### On the choice of biaxial strain in the (0001) plane that gives TaMoSe4 (P-6m2) a desired mean nearest-neighbour distance

The question here is at which biaxial strain in the (0001) plane the mean nearest-neighbour distance of TaMoSe4 (P-6m2) reaches 2.5823 Å, within 0.0010 Å, and calculations with PBE+D3(BJ) in the unnamed plane-wave code are used to answer it. At our disposal are runs at the settings 0, +1, +2 and +3 % and at no others, and it is within this set that the answer has to be found.

The first run, at 0 %, gives 2.5606 Å. It is known that stretching a crystal usually moves its atoms apart. With the current value too low, this fixes the side on which the search must continue, and the run with +1 % returned 2.5675 Å.

The last two runs, joined by a straight line, suggest that the target is reached at about +3.1 %. We therefore take +3 %, the nearest setting, and obtain 2.5824 Å. This lies within the tolerance, and the search ends here.